Looking for the right shear modulus among crystals of space group P4/nmm

Out of 10 crystals of space group P4/nmm, which one comes to a shear modulus of 99.80 GPa, within 3.00 GPa? We check the candidates one after another with PBEsol in VASP.

From previous calculations, the candidates have these values of mean nearest-neighbour distance:

```
candidate,mean nearest-neighbour distance (Å)
PtSi,2.42
HfSiTe,2.74
YTiGa,2.82
ZrAl2Cu,2.71
WO3,1.84
SrCdF4,2.40
LaMgBN,1.96
SrAgTeF,2.68
KZnSb,2.99
TaWN,2.18
```

The choice is guided by a pattern seen earlier in crystals of space group P4/nmm. Those whose mean nearest-neighbour distance is larger mostly have a lower shear modulus.

1. First up is YTiGa, and its shear modulus is 36.83 GPa.
2. That falls short of the target, which points to a smaller mean nearest-neighbour distance. The choice is SrCdF4, with a mean nearest-neighbour distance of 2.40 Å, and it comes out at 28.28 GPa.
3. SrCdF4 breaks the rule of thumb. Its result lies further from the target, which shows that the mean nearest-neighbour distance alone does not decide the outcome. Since the value falls short, we look for a smaller mean nearest-neighbour distance and choose WO3, with 1.84 Å. Its result is 100.14 GPa.

With 100.14 GPa, WO3 is within range of 99.80 GPa, and the search ends after three runs.